Control of lattice parameter a in GaAs (wurtzite) by share of As replaced by Sb

For GaAs (wurtzite), we seek the share of As replaced by Sb that yields a lattice parameter a of 4.083 Å to within 0.020 Å, by means of PBEsol calculations in the unnamed code. Runs are available exclusively at 0, 25, 50, 75 and 100 %, and no intermediate settings were examined.

An initial run at 50 % yields 4.152 Å. As the result lies above the target and the direction of change is not yet known, a second calculation is carried out at 100 %. It gives 4.307 Å. A linear estimate from the two latest runs gives approximately 28 %. Running at the nearest available setting, 25 %, yields 4.070 Å. As this matches 4.083 Å within the tolerance, the procedure is complete after three runs.